For HfTiMo2 (P2/m), the uniaxial stress should reach 2.3 GPa, within 0.2 GPa. The strain along [010] under uniaxial stress needed is found with PBEsol in GPAW. The choice is limited to -1.6, -0.8, +0.8 and +1.6 %, since runs are possible only there.

Starting at -1.6 %, the value is -2.6 GPa. -0.8 % comes next and gives -1.3 GPa. It was chosen because the value so far is too low and more stretching needs more tensile stress.

By a straight line through the last two points the target lies at about +1.42 %. The run at +1.6 %, nearest to it, gives 2.3 GPa. That is close enough to 2.3 GPa. The search needed three runs in all.

Below, each run appears in the order in which it was made.

```
strain (%)  uniaxial stress (GPa)
-1.6                         -2.6
-0.8                         -1.3
1.6                           2.3
```